At which strain along [001] under uniaxial stress does TlPO3 (P-42_1c) reach a transverse strain of 0.183 %, within 0.030 %? We answer this with PBEsol calculations in VASP. We can run at -1, -0.5, +0.5 and +1 % only.

At -1 %, the first result is 0.314 %. So far the result is too high. Given that a crystal that is stretched in one direction usually shrinks across it, -0.5 % is the natural next step, and it gives 0.167 %.

That is close enough to the target of 0.183 %, and the search stops here. By interpolation, the setting for exactly 0.183 % is about -0.554 %.